Objective: a volume per atom of 14.253 Å³ ± 0.040 Å³ for ScTaPb2O6 (Amm2), reached by adjusting the biaxial strain in the (001) plane. Method: PBE, run in VASP. Only -2, -1, 0, +1 and +2 % are available as settings for the runs.

A first run at +2 % gives a value of 14.606 Å³. The result so far is too high, and stretching a crystal usually gives it more volume. On that basis the search continues with 0 %, which returns 14.240 Å³. This agrees with the target within tolerance, which ends the search. Interpolation gives approximately +0.07 % for an exact value of 14.253 Å³.